In-plane stress of PbZrO3 (Amm2) as a function of biaxial strain in the (010) plane

Target: an in-plane stress of -3.459 GPa ± 0.300 GPa for PbZrO3 (Amm2), by adjusting the biaxial strain in the (010) plane. Calculations: PBEsol, VASP 6.6.1. Runs are restricted to -1.6, -0.8, +0.8 and +1.6 %, and no other settings can be requested.

We start at +1.6 % and obtain 3.295 GPa. More stretching needs more tensile stress. With the value so far too high, the search continues at -0.8 %, which yields -1.786 GPa. A straight line through the two latest runs hits the target near -1.59 %, so the next run is at -1.6 %. It gives -3.664 GPa. That is close enough to the target of -3.459 GPa, and no further runs are needed.